Screening point defects in crystals that contain germanium for a given change in volume per atom

Which of 10 point defects in crystals that contain germanium has a change in volume per atom of -3.15 %, within 0.20 %? We calculate the change in volume per atom for one candidate at a time with rVV10 in the unnamed plane-wave code. Earlier calculations give the distance to the site's neighbours of each candidate, as listed below.

| candidate | crystal structure | defect | mean distance to neighbours (Å) |
|---|---|---|---|
| Ge3I5Br | P3m1 | 8.33% In | 3.1517 |
| Ge4TeSeS2 | Pm | 25% N | 1.9615 |
| GeSb2Te4 | R3m | Tl-doped, cell of 28 atoms | 3.0874 |
| AlGe2SbTe5 | P3m1 | Sn-doped, cell of 36 atoms | 3.0961 |
| YGe2SbTe5 | P3m1 | 25% Pb | 3.2605 |
| GeS | Pnma | P-doped, cell of 32 atoms | 2.4614 |
| Ge4SnTe4S | R3m | Sb-doped, cell of 30 atoms | 2.8041 |
| Ge3Sb2Se6 | R3m | 25% Si | 2.7753 |
| GeSb2Te2S2 | R3m | 7.14% Cl | 3.1691 |
| Ge3Bi2Te6 | Cm | Sb-doped, cell of 33 atoms | 3.0080 |

Among point defects in crystals that contain germanium, earlier results indicate that the distance to the site's neighbours and the change in volume per atom tend to rise together. This is used to guide the choice.

1. We begin with Ge3I5Br with 8.33% In, whose change in volume per atom comes out as 0.68 %.
2. That is too high, so we turn to a crystal with a smaller distance to the site's neighbours: P-doped GeS, whose distance to the site's neighbours is 2.4614 Å. It gives -0.68 %.
3. The last result is too high, which points to a crystal with a smaller distance to the site's neighbours. For Ge4TeSeS2 with 25% N, with 1.9615 Å, we get -3.19 %.

That makes it the crystal the search was after, and it ends after three runs.